Here is a search problem. Which of these 13 crystals that contain oxygen has an elastic constant C13 of 72 GPa to within 4 GPa? We answer it with VASP 6.6.1 at the PBE level, one candidate after another. We start from the volume per atom of the candidates, which earlier calculations provide:

```
candidate  structure  volume per atom (Å³)
SiO2          rutile                  8.05
Ba2HfO4       I4/mmm                 17.09
BaPbO2        P4/mmm                 20.16
ScGaO3           R32                 11.06
CaCuO2        P4/mmm                 12.10
ScAlAg2O4      P-3m1                 12.77
CaSc2SnO6        R-3                 13.55
LiYSO           P3m1                 17.90
LiAgO         P4/mmm                 12.33
ZrO2        P4_2/mnm                 13.09
TaNbAg2O6         R3                 12.52
AlBO3           R-3c                  8.15
MnO             R-3m                 10.90
```

Among crystals that contain oxygen, a larger volume per atom has mostly gone with a lower elastic constant C13 in earlier results, which tells us where to look.

We start with MnO, which gives 103 GPa. Too high a result points to a larger volume per atom, and CaSc2SnO6, at 13.55 Å³, is calculated next, yielding 60 GPa. A linear estimate from the last two results suggests a volume per atom of roughly 12.81 Å³. We take ScAlAg2O4, whose volume per atom of 12.77 Å³ is nearest, and get 72 GPa. The result is close enough, so the search can stop here with this crystal.